At which strain along [0001] under uniaxial stress does the basal-plane lattice thermal conductivity at 300 K of GaN (wurtzite) reach 210 W/(m K), within 1 W/(m K)? This is answered with PET-OMat-S calculations in UPET. Runs are available only at -3, -2, -1 and 0 %.

The first run, at 0 %, gives 192 W/(m K). The first run used the setting at one end of the range, and its value came out too low. That leaves only the settings on one side, so −2 % is tried next. It gives 210 W/(m K). This is within tolerance. The search ends.